Screening films that contain gallium by band gap

The question was which of 8 films that contain gallium reaches a band gap of 1.26 eV within 0.05 eV, and we answered it by calculating one candidate at a time with PBEsol in VASP 6.6.1.

For each candidate the mean nearest-neighbour distance is already known from earlier calculations:

| candidate | crystal structure | film | mean nearest-neighbour distance (Å) |
|---|---|---|---|
| Ga5Sb2As3(110) | – | 10 Å, Sb at the surface | 2.46 |
| GaN(001) | rock salt | 8.4 Å | 2.09 |
| CaGa(100) | Cmcm | 7.9 Å | 2.83 |
| Al3GaP4(010) | Cm | 3.9 Å | 2.29 |
| Ga2InN3(100) | Cmc2_1 | 9.9 Å | 1.93 |
| GaAlN2(110) | P4/mmm | 10.4 Å | 2.05 |
| Al3GaSb4(11-20) | R3m | 10.9 Å | 2.65 |
| MnGaFeBi(100) | Pmn2_1 | 6.2 Å | 2.53 |

Since films that contain gallium with a larger mean nearest-neighbour distance have mostly shown a smaller band gap in earlier results, the candidates are chosen with this in mind.

A first calculation for GaAlN2(110) yields a band gap of 0.67 eV. The result is under the target, so the next choice was Ga2InN3(100), with its smaller mean nearest-neighbour distance of 1.93 Å. It gives 1.24 eV. With this the target of 1.26 eV is met within the tolerance, and this crystal is the answer.